At which biaxial strain in its plane does the minimum direct gap of GaInSe2 (single layer) come to 1.899 eV, within 0.020 eV? Calculations with r2SCAN in GPAW answer this. Runs are possible at 0, +0.75, +1.5 and +2.25 % and at no other setting.

A first run at 0 % gives 2.049 eV. The starting setting sat at the edge of what is available, and the value it produced is too high. That leaves only settings on one side. Running +0.75 % next gives 1.895 eV. This is within the tolerance, so the search ends here after two runs.